For MgGeN2 (P2_1/c), an in-plane stress of −3.33 GPa is targeted, with a tolerance of 0.40 GPa. The biaxial strain in the (010) plane is varied, and each setting is calculated with PBEsol in VASP. The available runs cover the settings -2, -1, +1 and +2 %. No other setting can be run.

At +2 %, the result is 4.03 GPa. The value obtained so far was too high. It is known that more stretching needs more tensile stress. The next run therefore used −1 %, on the side this points to. It gave −1.85 GPa.

A linear estimate from the last two results points to about −1.8 %. The run at −2 %, the closest available setting, gives −3.55 GPa. This value is within the tolerance. The search ends after three runs.

All runs are collected in the following table. They appear in the order in which they were carried out.

```
strain (%)  in-plane stress (GPa)
2                            4.03
−1                          −1.85
−2                          −3.55
```